The task is to find the thickness of a film with (100) faces at which Ni2SiGe (Pmn2_1) has a work function of 4.45 eV, within 0.01 eV. I use AM05 calculations in SIESTA for it. I relaxed the crystal structures beforehand with PBE, a different method from the one behind these values. The available runs cover 5.1, 6.8, 8.5 and 10.2 Å, with nothing in between.

The first result, at 5.1 Å, is 4.28 eV.
A value below the target came from the very first run, which used an extreme setting. Only the settings on the opposite side are left, and 8.5 Å is tried next, giving 4.42 eV.
The step helps but falls short, so 10.2 Å is next. It gives 4.45 eV.
This lies within the tolerance, so I stop the search.